### Finding a target Young's modulus among crystals that contain tellurium

Here is how I searched the 14 crystals that contain tellurium for one with a Young's modulus of 46 GPa, to within 2 GPa. Each Young's modulus was calculated separately with Stillinger-Weber in LAMMPS 22 Jul 2025. Each candidate's volume per atom was already available from earlier calculations, and the table below lists them.

| candidate | structure | volume per atom (Å³) |
|---|---|---|
| Hg4TeS3 | I-42m | 27.04 |
| Cd6Te2SeS3 | Pmm2 | 28.12 |
| ZnCdHg2Te4 | Pmm2 | 32.34 |
| Hg7Te5Se2 | Cm | 32.03 |
| CdHg2Te2S | Imm2 | 30.59 |
| ZnCd3TeSe2S | Pm | 27.11 |
| CdHg2Te2Se | P3m1 | 31.87 |
| Hg7Te5S2 | Cm | 30.95 |
| ZnCd6Te6S | Cm | 31.70 |
| Zn6TeSe5 | P3m1 | 23.84 |
| Cd7Te5SeS | Cm | 31.61 |
| Hg2TeSe | P-4m2 | 30.84 |
| ZnCd3Te2Se2 | Pm | 29.35 |
| Zn8Te3Se2S3 | Pm | 23.92 |

For crystals that contain tellurium, earlier results show the volume per atom and Young's modulus mostly move in opposite directions: where the volume per atom is larger, the Young's modulus is mostly lower. That guided the choice.

My first choice was ZnCd6Te6S, and its Young's modulus turned out to be 57 GPa. Being too high, the result pointed to a crystal with a larger volume per atom. That was ZnCdHg2Te4, at 32.34 Å³, with a result of 45 GPa. That makes this crystal the one being looked for, and the search stops here.